Among 9 films with (001) faces, we look for an ionisation energy of 7.5 eV with a tolerance of 0.1 eV. The ionisation energy of each candidate is calculated with HSE06@PBE in GPAW, one at a time. Before these calculations, the structures had been relaxed with LDA, which is a different method.

Before choosing, we collect what is already known. Earlier calculations provide the band gap for each candidate:

\begin{tabular}{lrrr}
\hline
candidate & crystal structure & film & band gap (eV) \\
\hline
ZnSnO3(001) & C2/m & 17.4 Å & 3.139 \\
Na4Br2O(001) & I4/mmm & 14.5 Å & 3.770 \\
Ta2O5(001) & C2/m & 10.3 Å & 3.893 \\
ZrSO(001) & P2\_13 & 11.3 Å & 3.171 \\
MgCdO2(001) & – & 8 Å, Cd at the surface & 1.526 \\
MgO(001) & rock salt & 6.2 Å & 5.111 \\
MgSiO3(001) & Pnma & 9.5 Å & 5.441 \\
PbS(001) & rock salt & 8.8 Å & 1.370 \\
AlGaInN3(001) & P2\_1 & 9.8 Å & 2.910 \\
\hline
\end{tabular}

The choice is guided by earlier results for films with (001) faces. In these, the crystals with a larger band gap mostly also have a higher ionisation energy.

The first calculation is for MgCdO2(001) and gives 3.9 eV. The value is short of the target, so a crystal with a larger band gap comes next. For Ta2O5(001), with 3.893 eV, the result is 7.4 eV. The result lies within the tolerance around the target, which makes this crystal the answer to the search.